Screening crystals that contain gallium for a chosen elastic constant C44

Which of these 10 crystals that contain gallium has an elastic constant C44 of 100 GPa, within 2 GPa? To answer that, the candidates were calculated one at a time with MACE-MPA-0 in MACE. We already have the mean nearest-neighbour distance of each candidate from previous calculations. They are:

```
candidate       structure  mean nearest-neighbour distance (Å)
AlGa4P2N3             R3m                                2.063
Lu4ScAl2GaO12          R3                                2.014
Mn3Ga2Co6Si         P-3m1                                2.425
Mn3Ga2Co6Sn         P-3m1                                2.473
Ca2LiGa           Heusler                                3.239
Mn3Ga2Co6Ge         P-3m1                                2.468
Mn2Al2GaGe           P4mm                                2.535
LuGa2InO6           P-3m1                                2.008
LuGa3          Cu3Au type                                2.976
GaNiCuPt            F-43m                                2.577
```

Earlier results for crystals that contain gallium show that those with a larger mean nearest-neighbour distance mostly have a lower elastic constant C44. That gives a sensible way to choose which candidate to try.

Starting with Mn2Al2GaGe, the calculated elastic constant C44 is 34 GPa. Since the value falls short, the next candidate is LuGa2InO6, whose mean nearest-neighbour distance of 2.008 Å is smaller. The result is 100 GPa. With 100 GPa, LuGa2InO6 is close enough to 100 GPa. That makes two runs altogether.